### Searching for a wanted mean nearest-neighbour distance across crystals that contain bismuth

Our goal is a crystal with a mean nearest-neighbour distance of 3.519 Å, within 0.060 Å, chosen from 11 crystals that contain bismuth. The calculations use PBEsol in VASP, and we run them for one candidate at a time.

For each candidate, the mean atomic mass is already available. The table below lists it.

\begin{tabular}{lr}
\hline
candidate & mean atomic mass (u) \\
\hline
KBiTe2 (R-3m) & 125.82 \\
LaAl2BiO6 (P-3m1) & 49.78 \\
BaSrBi6 (P4/mmm) & 184.85 \\
FeBiS3 (R3m) & 72.20 \\
GaBiSO6 (P312) & 45.20 \\
SnPbBiSbCl2O4 (Amm2) & 79.15 \\
V2CuBiO7 (C2) & 44.22 \\
AuPdBi4Sb4 (C222) & 162.63 \\
TaVBi2O10 (Amm2) & 57.85 \\
Mn2BiSbO6 (R3) & 53.66 \\
BiSb3 (R3m) & 143.56 \\
\hline
\end{tabular}

Earlier results for crystals that contain bismuth show that those with a higher mean atomic mass mostly have a larger mean nearest-neighbour distance as well. We can use this to guide our choice among the candidates.

We begin the search with GaBiSO6. The result is 1.793 Å. Too low, so next comes BaSrBi6 with a higher mean atomic mass of 184.85 u, giving 3.534 Å. We can stop here: this crystal meets the target of 3.519 Å.